The aim is to identify, among 12 antimony-doped crystals, a crystal with a change in volume per atom within 0.070 % of 0.569 %. The change in volume per atom is obtained with PBEsol in VASP 6.6.1 for a single candidate at a time. Earlier calculations provide the distance to the site's neighbours for every candidate. These values are given in the following table.

```
candidate   crystal structure                      defect  mean distance to neighbours (Å)
Sn2Pb3S5                 C2/m  Sb-doped, cell of 30 atoms                            3.004
GaInSe2                P4/mmm  Sb-doped, cell of 32 atoms                            2.866
Hg3Te2Br2               I2_13  Sb-doped, cell of 28 atoms                            2.691
SiGe7                    P3m1  Sb-doped, cell of 32 atoms                            2.631
Ti2CdSnO6                  R3  Sb-doped, cell of 40 atoms                            2.377
Si3Ge3N8                   Cc  Sb-doped, cell of 28 atoms                            2.049
Cd4TeS3                  P3m1  Sb-doped, cell of 32 atoms                            2.693
Li4Mg2SiSn               Cmm2  Sb-doped, cell of 32 atoms                            3.095
ZnAg2SnTe4                I-4  Sb-doped, cell of 32 atoms                            2.877
NaSnN                  P6_3mc  Sb-doped, cell of 24 atoms                            2.147
K9Te3H2F                P-3m1  Sb-doped, cell of 30 atoms                            3.753
Au2Pb             cubic Laves  Sb-doped, cell of 24 atoms                            3.310
```

Among antimony-doped crystals, a larger distance to the site's neighbours has generally gone together with a smaller change in volume per atom in earlier results, and the search makes use of this.

1. The first calculation concerns Sb-doped Ti2CdSnO6, and the result is 0.969 %.
2. Since the value is too high, Sb-doped SiGe7 is calculated next, its distance to the site's neighbours (2.631 Å) being larger. The result is 2.324 %.
3. The result for Sb-doped SiGe7 moved away from the target, contrary to the rule of thumb. The distance to the site's neighbours is therefore not the only factor, and the search continues. Being too high, this result points to a crystal with a larger distance to the site's neighbours. The choice falls on Sb-doped Au2Pb (3.310 Å), which yields -0.441 %.
4. The last two results, joined by a straight line, suggest a distance to the site's neighbours of about 3.062 Å. Among the candidates not yet calculated, Sb-doped Li4Mg2SiSn (3.095 Å) is closest. It gives 0.501 %.

This value agrees with the target of 0.569 % within the tolerance, so this crystal is the one sought.